## Tuning the density of Ga2AsP (P3m1) by means of the biaxial strain in the (0001) plane

Target: a density of 4.883 g/cm³ for Ga2AsP (P3m1), within 0.020 g/cm³. The setting varied is biaxial strain in the (0001) plane, and each run is carried out with PBEsol in VASP. Calculations can be carried out only at -3, -1.5, 0, +1.5 and +3 %, so any answer is restricted to these settings.

The search begins with a run at 0 %. The result is 4.776 g/cm³. Because stretching a crystal usually lowers its density and the current value is too low, the workflow selects −1.5 % as the next setting. It returns 4.894 g/cm³. This lies within the tolerance, so the search ends.